### Finding the biaxial strain in the (10-10) plane that gives Ni4Si3Ge (R3) a chosen mean nearest-neighbour distance

Let's find the biaxial strain in the (10-10) plane at which the mean nearest-neighbour distance of Ni4Si3Ge (R3) hits 2.370 Å, within 0.001 Å. We use VASP 6.6.1 with PBE for each run. Keep in mind that runs are possible only at -2.25, -1.5, -0.75 and 0 %, and at no other setting.

At 0 %, our first calculation comes out at 2.385 Å. The result is too high. It helps to recall that stretching a crystal usually moves its atoms apart. Following that, we try -1.5 %, which gives 2.376 Å.

A straight line through the two most recent points crosses the target at about -2.50 %. Running at the nearest setting, -2.25 %, gives 2.370 Å. That falls within the tolerance, so we are done.